**On the biaxial strain in the (0001) plane required for a prescribed in-plane stress of Li16Ta2N8O (R-3)**

For Li16Ta2N8O (R-3), the biaxial strain in the (0001) plane is sought that yields an in-plane stress of -2.0 GPa, with a tolerance of 0.2 GPa. Answers are obtained from PBE calculations carried out with VASP. The set of settings at which runs were possible comprises -1.5, -0.75, +0.75 and +1.5 % and no others.

We begin at -0.75 %, which gives -1.2 GPa. The value obtained so far is too high. Since more stretching needs more tensile stress, the next run used -1.5 %, which gave -2.4 GPa. The search concludes without a suitable setting. Between the neighbouring settings -1.5 % and -0.75 % the result passes through the target of -2.0 GPa, yet neither value is within the tolerance. Of the two, -1.5 % comes closest, with -2.4 GPa, and a linear estimate places the target at roughly -1.25 %.